We looked among 13 crystals of space group I-42m that contain selenium for one whose maximum zone-centre phonon frequency without LO shift came to 231.45 cm⁻¹, within 8.00 cm⁻¹, calculating one candidate after another with PBEsol in the unnamed plane-wave code. The mean atomic mass was already known for every candidate, as the table below lists.

| candidate | mean atomic mass (u) |
|---|---|
| ZnAl2Se4 | 62.18 |
| Cu2ZnSnSe4 | 78.38 |
| Zr2HfTiSe8 | 86.71 |
| Cu2AgPSe4 | 72.73 |
| LiAlCd2Se4 | 71.83 |
| ZnCu2GeSe4 | 72.62 |
| BaNa2SiSe4 | 65.91 |
| InCd2AgSe4 | 95.42 |
| HfZnCu2Se4 | 85.86 |
| MgAg2SnSe4 | 84.33 |
| TlCd2AgSe4 | 106.62 |
| Cu2AgAsSe4 | 78.22 |
| Cu3SbSe4 | 78.54 |

Among crystals of space group I-42m that contain selenium, a higher mean atomic mass had mostly gone together with a lower maximum zone-centre phonon frequency without LO shift in earlier results. The search made use of this. The first candidate was Cu2ZnSnSe4, with a maximum zone-centre phonon frequency without LO shift of 222.58 cm⁻¹. With the result too low, the next pick was Cu2AgPSe4, whose mean atomic mass was lower at 72.73 u. It gave 356.86 cm⁻¹. Fitting a straight line to the two latest results gave a mean atomic mass of about 78.01 u. The nearest remaining candidate, Cu2AgAsSe4 with 78.22 u, yielded 232.32 cm⁻¹. With that result, the search had found its crystal after three runs.